Tuning the density of Mg3Zn4Se4S3 (Imm2) by biaxial strain in the (001) plane

At which biaxial strain in the (001) plane does Mg3Zn4Se4S3 (Imm2) reach a density of 4.06 g/cm³, within 0.01 g/cm³? We answer this with PBEsol calculations in VASP. Any run has to use one of -4.5, -3, -1.5 and 0 %.

Starting at −3 %, the calculation yields 4.04 g/cm³. So far the result is too low. Given that stretching a crystal usually lowers its density, −4.5 % is the natural next step, and it gives 4.10 g/cm³. Neither −4.5 % nor −3 %, which are neighbours among the available settings, gives a result within the tolerance, although 4.06 g/cm³ lies between the two. Of these, −3 % is closer, with 4.04 g/cm³. A linear estimate places the target near −3.5 %.